## Finding the share of Si replaced by Ti that gives SiO2 (P3_121) a chosen lattice parameter c

We want to find the share of Si replaced by Ti at which SiO2 (P3_121) has a lattice parameter c of 5.460 Å, give or take 0.040 Å. To get there we run PBEsol calculations in VASP. The settings we can run are 0, 33.3, 66.7 and 100 %, and those are the only ones available to us.

First we try 100 %. The result is 6.273 Å. Starting at the edge of the available settings gave a value above what we want. Nothing lies past that edge, so the search can only continue inward, with 66.7 %. That run gives 6.043 Å. We keep going in the same direction, to 0 %, since the last step didn't reach the target. The result is 5.453 Å. This result is close enough to the target of 5.460 Å, which ends the search. Between the runs, we can interpolate: exactly 5.460 Å would come at about 0.8 %.